## A search for longitudinal speed of sound among crystals of space group Fm-3m

Target: a longitudinal speed of sound of 7.61 km/s, within 0.10 km/s. Candidates: 11 crystals of space group Fm-3m. Method: PET-MAD-S 1.6 in UPET 0.3.1, one calculation per candidate. Earlier calculations already give the mean nearest-neighbour distance of each candidate:

| candidate | mean nearest-neighbour distance (Å) |
|---|---|
| BaSrTi2O6 | 2.1401 |
| Cs2PtI6 | 3.0080 |
| NbW3 | 2.7745 |
| Y6GaInC2 | 2.6420 |
| Cs2CdPbCl6 | 2.8899 |
| Cs2NaYCl6 | 2.8759 |
| ZrZn3 | 2.7481 |
| BaSrIn6 | 3.4704 |
| Cs2NaScCl6 | 2.7632 |
| Cs2NaLaCl6 | 2.9602 |
| K2MgZnF6 | 2.1567 |

Among crystals of space group Fm-3m, a larger mean nearest-neighbour distance has mostly gone with a lower longitudinal speed of sound in earlier results. That is used here to pick candidates.

Candidate one is Cs2CdPbCl6, and it gives 3.31 km/s. The result is below the target. Moving to a smaller mean nearest-neighbour distance, we try K2MgZnF6 (2.1567 Å), which gives 6.26 km/s. Since the value falls short, we turn to BaSrTi2O6, with a smaller mean nearest-neighbour distance of 2.1401 Å. The result is 7.60 km/s. That matches 7.61 km/s closely enough, so this crystal is the one.